Using PBE in the unnamed plane-wave code, we will calculate the mean nearest-neighbour distance of 11 crystals that contain iridium one by one until we find one at 2.352 Å, allowing a deviation of 0.010 Å. To guide the choice, the table below gives the known mean atomic mass for every candidate.

\begin{tabular}{lr}
\hline
candidate & mean atomic mass (u) \\
\hline
FeCuIr4Se8 (F-43m) & 108.6 \\
Pt5IrSi5Ge (Pm) & 115.1 \\
CeIrSi3 (I4mm) & 83.3 \\
LaMnCuIr2As12 (P-1) & 90.6 \\
IrRu2 (Immm) & 131.5 \\
NbIr2RuO8 (Cmm2) & 58.9 \\
KGdIr2Se6 (P4/mmm) & 105.5 \\
RhIr5 (Pmm2) & 177.3 \\
NiIr3Si2Ge2 (Fmm2) & 104.6 \\
NiIrSi2 (Pmc2\_1) & 76.8 \\
LaIrSi3 (I4mm) & 83.1 \\
\hline
\end{tabular}

What do earlier results for crystals that contain iridium tell us? Mostly, a higher mean atomic mass goes together with a larger mean nearest-neighbour distance, and we will let this guide the choice.

The first candidate is NbIr2RuO8, and its mean nearest-neighbour distance comes out as 1.992 Å.

That falls short, so the next candidate is Pt5IrSi5Ge, with a higher mean atomic mass of 115.1 u. Its result is 2.452 Å.

Using a straight line through the two latest results, the estimate is a mean atomic mass of about 102.9 u. Of the candidates left, NiIr3Si2Ge2 (104.6 u) is closest, and its result is 2.492 Å.

Contrary to expectation, NiIr3Si2Ge2 moved the result away from the target. The mean atomic mass alone does not decide the outcome, and the search goes on. Because the result is too high, we choose LaIrSi3, whose mean atomic mass of 83.1 u is lower. Its result is 2.550 Å.

The result for LaIrSi3 moved away from the target, against the rule of thumb. So mean atomic mass is not all that counts, and the search continues. Because the result is too high, we choose NiIrSi2, whose mean atomic mass of 76.8 u is lower. Its result is 2.346 Å.

That value is close enough to the target of 2.352 Å, and this crystal is the one the search was after. It took five runs.